At which strain along [010] under uniaxial stress does the volume per atom of FeCoF4 (Cmmm) reach 12.48 Å³, within 0.01 Å³? Calculations with SevenNet-0 in SevenNet answer this. Values are available at -2.4, -1.6, -0.8 and 0 %. Other settings have no entries.

We start at 0 %. This gives 12.54 Å³. The current value is too high. The next setting is −0.8 %, because stretching a crystal usually gives it more volume. The result is 12.50 Å³. The direction is right, but the step was too small. A run at −2.4 % gives 12.41 Å³. Since the target lies between the runs at −2.4 % and −0.8 %, we try −1.6 %. The result is 12.45 Å³. The results for −1.6 % and −0.8 % lie on either side of 12.48 Å³. No setting lies between them. Neither result is within the tolerance. The best one is −0.8 %, which gives 12.50 Å³. A straight line gives about −1.12 % for the target.